We look for a crystal among 11 films with (001) faces whose electron affinity is 3.0 eV, to within 0.1 eV. Candidates are calculated one by one with HSE06@PBE in GPAW. All crystal structures were first relaxed with PBE, and the calculations were then done on those structures.

For each candidate, the band gap from earlier calculations is as follows.

| candidate | crystal structure | film | band gap (eV) |
|---|---|---|---|
| CaWO4(001) | I4_1/a | 8.6 Å | 5.81 |
| MgZnS2(001) | – | 10 Å, Zn at the surface | 1.20 |
| Al4GeO8(001) | C2/m | 7.6 Å | 3.40 |
| TeO2(001) | P2_12_12_1 | 13.2 Å | 4.23 |
| BaS(001) | rock salt | 19.3 Å | 2.99 |
| Na2SO4(001) | Fddd | 9.4 Å | 6.40 |
| CaZnF4(001) | I4_1/a | 11.2 Å | 7.30 |
| TaAlO4(001) | P2/c | 9.9 Å | 4.82 |
| PbTe(001) | rock salt | 13.1 Å | 1.54 |
| Y2HfO5(001) | Cmcm | 5.4 Å | 3.99 |
| GeO2(001) | – | 7 Å, Ge at the surface | 2.01 |

The choice is guided by what earlier results show for films with (001) faces: where the band gap is larger, the electron affinity is mostly smaller.

The first candidate is GeO2(001), whose electron affinity comes out at 6.5 eV. The value is too high, which points to a larger band gap. The next choice, Na2SO4(001) at 6.40 eV, yields 1.9 eV. A straight line through the last two results puts the target at a band gap of about 5.35 eV. Of the remaining candidates, CaWO4(001) comes nearest (5.81 eV), and it gives 3.0 eV. That matches the target of 3.0 eV, so this crystal is the one sought.